**Screening crystals of three elements for a target minimum direct gap**

The aim is to find which of 11 crystals of three elements has a minimum direct gap of 4.4 eV, within 0.1 eV. The minimum direct gap is calculated with PBEsol in VASP, one candidate at a time.

The table below gives the formation energy of each candidate, taken from earlier calculations.

```json
[
  {"candidate": "Mg6SiO8", "structure": "P6_3mc", "formation energy (eV/atom)": -2.21},
  {"candidate": "K4CdP2", "structure": "R-3m", "formation energy (eV/atom)": -0.33},
  {"candidate": "SrHCl", "structure": "P6_3/mmc", "formation energy (eV/atom)": -1.56},
  {"candidate": "Al2HgS4", "structure": "I-4", "formation energy (eV/atom)": -0.84},
  {"candidate": "Zn4Te3S", "structure": "P-43m", "formation energy (eV/atom)": -0.46},
  {"candidate": "LiNbO3", "structure": "Amm2", "formation energy (eV/atom)": -2.58},
  {"candidate": "AgSbO2", "structure": "C2/m", "formation energy (eV/atom)": -0.86},
  {"candidate": "Cs3Sb2Cl9", "structure": "P321", "formation energy (eV/atom)": -1.48},
  {"candidate": "Ca5Se4O", "structure": "I4/mmm", "formation energy (eV/atom)": -2.10},
  {"candidate": "HfSiO4", "structure": "Fmmm", "formation energy (eV/atom)": -3.06},
  {"candidate": "MgTiO3", "structure": "R-3", "formation energy (eV/atom)": -3.08}
]
```

Among crystals of three elements, a higher formation energy has mostly gone together with a smaller minimum direct gap in earlier results, and the search uses this as a guide.

For Mg6SiO8, the first candidate, the result is 0.6 eV. As the result falls short of the target, we turn to a crystal with a lower formation energy, namely HfSiO4 (−3.06 eV/atom), which yields 4.4 eV. Its result matches the target of 4.4 eV within the tolerance, so the search stops after two runs with this crystal.